Crystals that contain tellurium: selection of a crystal with a given Debye temperature

For 10 crystals that contain tellurium, the task is to find one whose Debye temperature equals 198.93 K within 3.00 K, by calculating the Debye temperature of single candidates in UPET 0.3.1 with PET-OMat-S.

Values of volume per atom from earlier calculations are given for all candidates in the following table.

```
candidate     structure  volume per atom (Å³)
Li2GeTe3           Imm2                31.053
TlMo6Te8            R-3                26.193
Mg4TeSe3          P-43m                28.728
ZrMoTe8            P422                30.516
Cd2Hg2Te2SeS       Pmm2                32.403
ZnFeTe2           P-3m1                20.200
Ge2SnTe2Se         P3m1                28.517
Ge3SnTe4           R-3m                28.450
PtGeTeS             R3m                20.654
RbKLa2Te4          C2/m                40.796
```

For crystals that contain tellurium, earlier results indicate that the Debye temperature is mostly lower where the volume per atom is larger. The candidates are chosen on this basis. A first calculation for ZrMoTe8 gave a Debye temperature of 179.18 K. To bring the value up, the next pick had a smaller volume per atom. It was TlMo6Te8, whose volume per atom was 26.193 Å³, and the result was 191.42 K. Being below the target, the result points to a smaller volume per atom. For PtGeTeS (volume per atom 20.654 Å³), the calculation gave 207.61 K. After three runs, the search was concluded. According to the guiding rule and the values computed so far, a suitable crystal would be expected to have a volume per atom in the range from 20.654 Å³ to 26.193 Å³. None of the remaining candidates lies in this range. Of the crystals examined, TlMo6Te8 came closest, with 191.42 K.